This section determines the thickness of a film with (001) faces that brings the minimum direct gap of NaBF4 (Cmcm) to 9.906 eV, to within 0.020 eV, using HSE06@PBE as implemented in GPAW. All structures had first been relaxed using r2SCAN, and these calculations start from the relaxed geometries. Calculations are available only at the settings 3.5, 6.9, 10.4 and 13.8 Å.

A first calculation at 6.9 Å gives a value of 10.241 eV. A second point is needed, as the value is too high but one run cannot show which way to go. At 10.4 Å, the result is 10.311 eV.

The change went the wrong way. A calculation on the other side, at 3.5 Å, yields 9.919 eV. This is close enough to the target of 9.906 eV, and the search stops.